### Searching over the biaxial strain in the (100) plane for a wanted strain normal to the plane of TiAl (P4/mmm)

We vary the biaxial strain in the (100) plane for TiAl (P4/mmm). The goal is a strain normal to the plane of −1.495 %, within 0.200 %. The calculations use MACE-MPA-0 in MACE. The calculations can be done only at -2.4, -1.2, +1.2 and +2.4 %.

We start at −2.4 %. The result is 1.786 %. Our value is too high. It is known that a crystal that is stretched in a plane usually gets thinner across it. This points to +1.2 % as the next setting. With +1.2 %, the value is −0.734 %. Draw a straight line through the last two results. It meets the target near +2.3 %. The closest setting we can use is +2.4 %, which gives −1.403 %. The result agrees with −1.495 % within the tolerance. The search ends after three runs.